Selection from crystals that contain ytterbium on the basis of band gap

This memo sets out a search among 10 crystals that contain ytterbium for a band gap of 2.8 eV within 0.1 eV, calculating one candidate at a time with HSE06 in VASP. The geometries used here are those obtained from an earlier relaxation with PBE.

For guidance, the mean atomic mass of each candidate, already known, is tabulated below.

| candidate | structure | mean atomic mass (u) |
|---|---|---|
| Yb2SO | P4/mmm | 98.5 |
| YbS | rock salt | 102.6 |
| YbMg2Bi2 | P-3m1 | 127.9 |
| YbO | rock salt | 94.5 |
| YbTe | rock salt | 150.3 |
| YbMg2BiSb | P3m1 | 110.5 |
| BaYbPBr | R3m | 105.3 |
| BaYbPI | R3m | 117.1 |
| Yb4SO3 | Pm-3m | 96.5 |
| Yb4S3O | Pm-3m | 100.5 |

For crystals that contain ytterbium, previous results indicate that the band gap is mostly smaller where the mean atomic mass is higher. The choice of the next candidate follows this trend.

Starting with YbMg2Bi2, the band gap comes out at 0.9 eV.

This is below the target, so a crystal with a lower mean atomic mass was chosen next: Yb4S3O, whose mean atomic mass is 100.5 u. It gives 3.1 eV.

The last two results, joined by a straight line, point to a mean atomic mass of about 104.2 u. BaYbPBr, with 105.3 u, is the closest remaining candidate and gives 2.1 eV.

The straight line through the two latest results meets the target at a mean atomic mass of about 101.9 u. Among the remaining crystals YbS, with 102.6 u, is closest, and its result is 3.0 eV.

Search closed after four runs. On the results to date and the rule used to guide the search, the required crystal should have a mean atomic mass between 102.6 u and 105.3 u. None of the candidates not yet tried falls within that range. The nearest result was that of YbS, at 3.0 eV.